The task is to find the biaxial strain in the (001) plane at which the volume per atom of Pt2SiGe (Pmc2_1) reaches 16.08 Å³, within 0.02 Å³. We answer it with MACE-MPA-0 calculations in MACE 0.3.16. Here the available settings are -0.75, 0, +0.75 and +1.5 %, and results exist for no others.

A first calculation at -0.75 % yields 15.86 Å³. As the value we have is too low, we use the fact that stretching a crystal usually gives it more volume to decide where to go next. This points to 0 %, for which the calculation gives 15.96 Å³. Taking the last two runs as points on a straight line puts the target at roughly +0.90 %. Running at +0.75 %, as near to that as the settings allow, gives 16.08 Å³. This is within the tolerance, so the search ends here after three runs.